The aim of this part of the work was to locate the share of W replaced by Mo for which the density of WO3 (P6/mmm) equals 6.23 g/cm³ within a tolerance of 0.10 g/cm³. The calculations were carried out with PBE in the unnamed plane-wave code. Since runs are possible only at 0, 33.3, 66.7 and 100 %, the answer is restricted to these values.

The first calculation, at 66.7 %, gives 4.72 g/cm³. With the value below the target and only one run available, we probed the dependence with a calculation at 0 %, which gives 6.29 g/cm³.

This value lies within the tolerance, so the search was complete after two runs. Interpolation between the existing runs indicates that exactly 6.23 g/cm³ corresponds to a setting of about 2.5 %.